Among 8 crystals that contain nitrogen, we want one whose minimum direct gap comes to 5.707 eV, within 0.100 eV. The calculations use PBE0 in VASP, one candidate at a time. A different method, PBE, was used earlier to relax the crystal structures. The mean atomic mass is already known for every candidate. Here it is:

```json
[
  {"candidate": "MgSnN2", "structure": "P3m1", "mean atomic mass (u)": 42.8},
  {"candidate": "AlGaInN3", "structure": "P3m1", "mean atomic mass (u)": 42.3},
  {"candidate": "Al5BN6", "structure": "R32", "mean atomic mass (u)": 19.1},
  {"candidate": "Si4GePbN8", "structure": "I-4", "mean atomic mass (u)": 36.0},
  {"candidate": "Ge3N4", "structure": "Fd-3m", "mean atomic mass (u)": 39.1},
  {"candidate": "ScAl2InN4", "structure": "Pmm2", "mean atomic mass (u)": 33.7},
  {"candidate": "HfGe2N4", "structure": "P2_1/m", "mean atomic mass (u)": 54.3},
  {"candidate": "Al5GaN6", "structure": "P31m", "mean atomic mass (u)": 24.1}
]
```

Earlier results tell us something useful about crystals that contain nitrogen: when the mean atomic mass is higher, the minimum direct gap is mostly smaller. This guides which candidate we pick.

We begin with Ge3N4, and the result is 3.936 eV.

To bring the value up, we go to a crystal with a lower mean atomic mass: Al5GaN6, at 24.1 u. This gives 5.702 eV.

We have found our crystal, so the search is finished.